This section searches 12 crystals of four elements for a band gap of 3.12 eV, with a tolerance of 0.20 eV. The band gap of each candidate is computed in turn with VASP at the M06-SX level. Structural relaxation had been carried out beforehand with r2SCAN.

For all candidates the mean atomic mass is known in advance. The values are:

```
candidate,mean atomic mass (u)
Al4SeC2S (I-4),30.37
CuAg2AsS4 (I-4),60.31
Mg6Si2SO (C2/m),25.01
Zn3HgTe2Se2 (P3m1),101.23
Na2Al2SeS3 (C2),34.39
WMoSiGe3 (Amm2),87.63
Ga4SeC2S (I-4),51.74
Ag3SeNO3 (R3c),58.07
La2AlInO6 (R-3),51.56
In4SeC2S (I-4),74.29
Al2Ag2SeS3 (C2),55.61
HfNb2MoC4 (C2/m),63.54
```

The choice was guided by earlier results for crystals of four elements, in which a higher mean atomic mass mostly comes with a smaller band gap. La2AlInO6 is calculated first. Its band gap is 6.50 eV. The value exceeds the target. Next is Zn3HgTe2Se2, whose mean atomic mass is higher, at 101.23 u. The result is 0.54 eV. A straight line through the last two results puts the target at a mean atomic mass of about 79.73 u. Of the candidates left, In4SeC2S comes nearest, with 74.29 u, and it gives 1.41 eV. The result is too low, so a crystal with a lower mean atomic mass is chosen next: Al2Ag2SeS3, with 55.61 u. It gives 3.12 eV. The search ends here, as this crystal fits the target. In total, four runs were made.